The question is which of 9 crystals of the Cu3Au type that contain palladium reaches a heat capacity at 300 K of 24.70 J/(K·mol of atoms) within 0.02 J/(K·mol of atoms). Calculations with PET-OMAD-S in UPET 0.3.1 address one candidate at a time.

For each candidate, the volume per atom is already available from earlier calculations. Values are listed below.

```
candidate  volume per atom (Å³)
PdIr3                     14.12
PdRu3                     13.60
AuPd3                     15.12
Cu3Pd                     12.21
TiPd3                     14.46
Ag3Pd                     16.03
PdRh3                     13.73
YPd3                      16.68
ScPd3                     15.36
```

The choice relies on earlier results for crystals of the Cu3Au type that contain palladium: where the volume per atom is larger, the heat capacity at 300 K is mostly higher.

The search begins with PdIr3, which gives 24.57 J/(K·mol of atoms).

Below target. TiPd3, whose volume per atom is larger at 14.46 Å³, gives 24.40 J/(K·mol of atoms).

The value for TiPd3 departs from the target, against expectation from volume per atom. Other factors matter. The search continues. Since the result is too low, the search moves to a larger volume per atom. The candidate ScPd3, whose volume per atom is 15.36 Å³, gives 24.18 J/(K·mol of atoms).

For ScPd3 the result moved the wrong way. This shows that volume per atom alone does not determine the outcome. The search continues. Being too low, the result calls for a larger volume per atom. YPd3, with 16.68 Å³, gives 24.70 J/(K·mol of atoms).

This crystal satisfies the search for 24.70 J/(K·mol of atoms). Total: four runs.